The aim here is to find the pressure at which Pb2TeS (P4/nmm) has a band gap of 0.340 eV, within 0.010 eV. The band gap was calculated with r2SCAN in GPAW. Only the settings 0, 1.5, 3 and 4.5 GPa are accessible in these calculations.

We started at 0 GPa, which gives 0.497 eV. Because the first run was made at an extreme setting and its value came out too high, the search can move in one direction only. With 1.5 GPa, the result is 0.415 eV. Fitting a straight line to the last two points gives an estimate of about 2.9 GPa. The next run is at the nearest available setting, 3 GPa, and gives 0.343 eV. This is within the tolerance of the target, and the search ends here.